Search over pressure for Cd3Ni4Ge3 (P2/m): the density should come to 9.132 g/cm³ within 0.050 g/cm³. Calculations: PBEsol, VASP. The available settings are 0, 5, 10, 15 and 20 GPa, and no runs can be made at other values.

At 20 GPa the calculation gives 9.653 g/cm³. The last result is too high, and pressure raises the density. The next run therefore uses 15 GPa and gives 9.422 g/cm³. On a straight line through the last two runs, the target falls at about 8.7 GPa. The run at 10 GPa, closest to that, gives 9.166 g/cm³. That lies close enough to the target of 9.132 g/cm³, and the search stops here after three runs.